At what share of Ag replaced by Ni does the volume per atom of In2Ag (I4/mcm) come to 19.637 Å³, to within 0.200 Å³? I looked for it with SevenNet-0, run in SevenNet. Any run would have to use one of 0, 25, 50, 75 and 100 %.

The first run, at 50 %, gives 21.211 Å³.

The value is above the target. With a single run the direction is unclear, so I tried 75 %. That gives 20.239 Å³.

A linear estimate through the last two runs points to about 90 %. 100 % is the nearest setting available, and it gives 19.543 Å³.

That is within the tolerance, so the search stops here.